# Finding the biaxial strain in the (100) plane at which Sb4Te3S3 (C2/m) reaches a target strain normal to the plane

At which biaxial strain in the (100) plane does the strain normal to the plane of Sb4Te3S3 (C2/m) reach 0.7 %, within 0.2 %? We answer this with PBE+D3(BJ) calculations in VASP 6.6.1. The available settings are -1.5, -0.75, +0.75 and +1.5 %. Runs at any other setting are not possible.

Our first calculation is at +1.5 %. It yields -1.5 %.

The last run gives a value that is too low. The next setting follows from the fact that a crystal that is stretched in a plane usually gets thinner across it. It is -0.75 %, and it gives 0.7 %.

This meets the target. The search is over after two runs.